**Which of the crystals that contain zirconium has the wanted effective electron mass**

Which of these 14 crystals that contain zirconium has an effective electron mass of 0.55 mₑ, within 0.03 mₑ? The effective electron mass is calculated with r2SCAN in GPAW 26.7.0, one candidate at a time.

The table below lists the minimum direct gap of each candidate, taken from earlier calculations.

```
candidate           structure  minimum direct gap (eV)
ZrHf2O6                I4/mmm                    4.163
Sr2ZrTiO6               Fm-3m                    2.925
PbZrO3       cubic perovskite                    2.851
Zr2HfPb3O9               P3m1                    3.498
ZrSi3GeSnN8               R3m                    1.408
ZrCdN2                   P3m1                    1.667
CaZrO3       cubic perovskite                    4.239
Zr2HfSnO8                C222                    4.728
ZrSiN2O                    Cc                    3.803
Zr3GeO8                  Amm2                    3.318
Zr2SiSnO8                Pmmm                    2.215
BaCaZrHfO6              F-43m                    3.980
Mg2ZrTiO6              P4/mmm                    1.730
Zr3HfO8                  Pmm2                    4.802
```

Earlier results for crystals that contain zirconium show that those with a larger minimum direct gap mostly have a larger effective electron mass, which helps guide the choice.

A first calculation for Mg2ZrTiO6 yields an effective electron mass of 0.33 mₑ. Since the result is below the target, a crystal with a larger minimum direct gap comes next. Zr2SiSnO8, at 2.215 eV, gives 0.56 mₑ. That is close enough to 0.55 mₑ, which makes this the crystal the search was after.